At which biaxial strain in the (100) plane does the strain normal to the plane of Sc5InN6 (C2/m) come to -0.52 %, within 0.05 %? This is answered with PBEsol in Quantum ESPRESSO 7.5. The calculations cover only the settings -1, -0.5, +0.5 and +1 %.

The first run, at +0.5 %, gives -0.26 %.

So far the value is too high. It is known that a crystal that is stretched in a plane usually gets thinner across it. The search therefore moves to +1 %, which gives -0.51 %. That is within the tolerance, so no further run is needed.